One candidate at a time, SevenNet-l3i5 calculations in SevenNet give the density of 16 crystals of space group Imm2, until one reaches 6.56 g/cm³ within 0.20 g/cm³.

For all candidates, the mean atomic mass is known beforehand:

| candidate | mean atomic mass (u) |
|---|---|
| Hf2Si4SnPbO16 | 44 |
| TiCoRuSi6 | 42 |
| Cd6SiGeO2 | 81 |
| Na2LiN3O6 | 16 |
| ScAlInN3 | 38 |
| AlB2N3 | 15 |
| Hg3TeSe2 | 148 |
| TiCoNiSi6 | 37 |
| NbIr2RuO8 | 59 |
| GeBi2Te2Se2 | 129 |
| In5AsN4 | 71 |
| BaHfAl2O6 | 47 |
| Sn2Pb4P2O13 | 64 |
| ZrHfNb2MoN5 | 62 |
| Ta3CN2 | 97 |
| AlIn2As3 | 80 |

For crystals of space group Imm2, earlier results show mean atomic masses and densities rising together in most cases, and the choice of candidates follows this.

The search begins with Hg3TeSe2, at 7.47 g/cm³.

Too high, so we move to a lower mean atomic mass: GeBi2Te2Se2, with 129 u, gives 6.76 g/cm³.

This crystal satisfies the target within tolerance and is the one sought.